Which pressure gives Al2Cu5Pt (R-3m) a volume per atom of 12.454 Å³, within 0.020 Å³, is the question here, and calculations with PET-OMAD-S in UPET 0.3.1 settle it. Runs are available at 0, 2, 4 and 6 GPa and at no other settings.

The search starts at 6 GPa, where the result is 12.026 Å³. The current result is too low, and pressure lowers the volume per atom. The next run therefore uses 2 GPa and yields 12.309 Å³. A linear estimate places the target at about 0.0 GPa. Taking the nearest available setting, 0 GPa, we obtain 12.466 Å³. With this result inside the tolerance, the search concludes.